## A crystal with the wanted mean nearest-neighbour distance among crystals of space group P3m1

I looked for a mean nearest-neighbour distance of 2.5065 Å, within 0.0300 Å, among 16 crystals of space group P3m1. Each candidate was calculated in turn, using PET-OMAD-S in UPET.

The mean atomic mass is already known for every candidate. Here it is:

| candidate | mean atomic mass (u) |
|---|---|
| Zn2Hg2SeS3 | 88 |
| Cd4HgS5 | 81 |
| Si3C | 24 |
| Si3Ge3C2 | 41 |
| InCuAu2Bi | 156 |
| TaNb4CN4 | 62 |
| Ga2In4Sb3P3 | 88 |
| Al2BSb2As | 64 |
| Si2SnPbC2 | 68 |
| Pb2SeS | 131 |
| GaIn4B3N8 | 42 |
| Si3Ge3PbC | 65 |
| MgZn2S3 | 42 |
| Nb2VCN2 | 46 |
| Ga3In3As2N4 | 63 |
| TiSiC2 | 25 |

The choice follows a trend seen for crystals of space group P3m1: where the mean atomic mass is higher, the mean nearest-neighbour distance is mostly larger too.

1. I started with Pb2SeS, which gave 2.9152 Å.
2. Too high. Next was Cd4HgS5, with a lower mean atomic mass of 81 u. The result was 2.5258 Å.

That matches 2.5065 Å within the tolerance. This is the one. It took two runs.